I searched 11 nitrogen-doped crystals that contain oxygen for a maximum gap near the Fermi level of 2.09 eV within 0.07 eV. The maximum gap near the Fermi level of each candidate was computed individually with PBEsol in Quantum ESPRESSO.

I list below the change in volume per atom of the candidates, as known from earlier calculations.

```
candidate  crystal structure                                                             defect  change in volume (%)
Li3NbO4                I-43m                                          N-doped, cell of 32 atoms                   0.7
Sr2ZrTiO6               I4/m                                          N-doped, cell of 30 atoms                   0.7
BaSrTi2O6               I4mm                                          N-doped, cell of 30 atoms                   0.3
ZrSO                   P2_13                                          N-doped, cell of 24 atoms                  −1.3
Na2PHO4                 P2_1                                          N-doped, cell of 32 atoms                   1.3
BaCaTi2O6               Amm2                                          N-doped, cell of 30 atoms                   0.4
ScInSi2O7                 C2                                          N-doped, cell of 33 atoms                   0.6
In2Ge2O7                C2/m                                          N-doped, cell of 33 atoms                   0.4
Ag4SO                  P-43m                                          N-doped, cell of 24 atoms                  −0.7
Nb2O5                   Pbam                                          N-doped, cell of 28 atoms                   5.4
Mg2ZnO3                P-3m1  N-doped, +3% biaxial strain in the (0001) plane, cell of 24 atoms                   0.4
```

The choice was guided by earlier results for nitrogen-doped crystals that contain oxygen, in which a larger change in volume per atom mostly came with a larger maximum gap near the Fermi level.

I began with N-doped BaSrTi2O6, which gave 1.01 eV. As the result was below the target, the next candidate needed a larger change in volume per atom. N-doped Na2PHO4, with 1.3 %, gave 3.09 eV. With the result too high, a smaller change in volume per atom was called for, and N-doped BaCaTi2O6 (0.4 %) came next, giving 1.32 eV. To bring the value up, I chose N-doped Li3NbO4, whose change in volume per atom is larger at 0.7 %. Its result was 2.78 eV. This is too high, so I turned to a crystal with a smaller change in volume per atom: N-doped ScInSi2O7, whose change in volume per atom is 0.6 %. It gave 2.09 eV. With this result inside the tolerance, this crystal is the one sought, found after five runs.